### Fermi velocity of HfN (rock salt) as a function of pressure

For HfN (rock salt), the pressure is to be found at which the Fermi velocity equals 10.777 ×10⁵ m/s to within 0.030 ×10⁵ m/s. The question is answered by calculations with PBE, using CP2K 2026.2. No settings other than 0, 5, 10 and 20 GPa were considered in the calculations.

The value obtained in the first run, at 20 GPa, is 11.364 ×10⁵ m/s.
The extreme setting used first gave too high a value. Consequently, only the settings on one side were left to be tried, and the run with 5 GPa followed, yielding 10.926 ×10⁵ m/s.
The last two runs, joined by a straight line, place the target at about -0.1 GPa. At 0 GPa, the nearest setting available, 10.759 ×10⁵ m/s is obtained.
This value lies within the tolerance, so the search was concluded after three runs.